The question is which biaxial strain in the (001) plane brings the density of CrAlB3 (Cm) to 4.31 g/cm³, within 0.01 g/cm³. Each run uses MACE-MPA-0 in MACE. Runs can be made at -3, -2, -1 and 0 % and at no other settings.

At −1 %, the result is 4.20 g/cm³. It is known that stretching a crystal usually lowers its density. With the current value too low, the next setting is −3 %, giving 4.31 g/cm³. That meets the target of 4.31 g/cm³ within tolerance. The search stops here, after two runs.